Setting the density of GdPd3 (Cu3Au type) by varying the biaxial strain in the (110) plane

Which biaxial strain in the (110) plane gives GdPd3 (Cu3Au type) a density of 11.585 g/cm³, within 0.020 g/cm³? We address this with PBEsol calculations in VASP 6.6.1. Calculations are available only at -0.8, 0, +0.8 and +1.6 %.

We begin with -0.8 %, which gives 11.799 g/cm³. The current result is too high. It is known that stretching a crystal usually lowers its density. This points to +0.8 %, which yields 11.592 g/cm³. The target, 11.585 g/cm³, is thus met within the tolerance. In total the search took two runs.